Matching a target longitudinal speed of sound within crystals that contain rubidium

Sought is a crystal among 9 crystals that contain rubidium whose longitudinal speed of sound lies within 0.1 km/s of 4.7 km/s. Calculations use PBEsol in VASP, one candidate after another.

The mean atomic mass of each candidate is already known:

```json
[
  {"candidate": "RbSrCO3F", "structure": "P-6m2", "mean atomic mass (u)": 36},
  {"candidate": "Rb2PdBr4", "structure": "P4/mmm", "mean atomic mass (u)": 85},
  {"candidate": "Cs3RbI4", "structure": "Im-3m", "mean atomic mass (u)": 124},
  {"candidate": "RbPb2AsBr2", "structure": "P-6m2", "mean atomic mass (u)": 122},
  {"candidate": "RbSn2AsBr2", "structure": "P-6m2", "mean atomic mass (u)": 93},
  {"candidate": "RbCl", "structure": "CsCl type", "mean atomic mass (u)": 60},
  {"candidate": "RbNaS3", "structure": "Cmc2_1", "mean atomic mass (u)": 41},
  {"candidate": "RbGe2AsBr2", "structure": "P-6m2", "mean atomic mass (u)": 78},
  {"candidate": "Rb3Sb", "structure": "P6_3/mmc", "mean atomic mass (u)": 95}
]
```

Earlier results for crystals that contain rubidium show that those with a higher mean atomic mass mostly have a lower longitudinal speed of sound. This guides the choice of the next candidate.

First comes RbCl. Its longitudinal speed of sound is 3.2 km/s. To bring the value up, RbSrCO3F is taken next, since its mean atomic mass is lower (36 u). The result is 4.7 km/s. Here the crystal meets the target of 4.7 km/s, and no further candidates need checking.